Calculations with CHGNet 0.3.0 in the chgnet package are used to determine the pressure at which the change in volume per atom of CsCuCl3 (P6_3/mmc) equals -8.442 %, within a tolerance of 0.400 %. Each run must use one of the following settings: 0.5, 1, 1.5 and 2 GPa.

We begin at 2 GPa and obtain -10.241 %. An extreme setting was tried first. Its result falls short of the target, which leaves settings on one side only. Next: 1.5 GPa, with -8.187 %.

This result lies within the tolerance of the target, and the search ends here. If one interpolates between the runs, the value -8.442 % itself corresponds to a setting of about 1.562 GPa.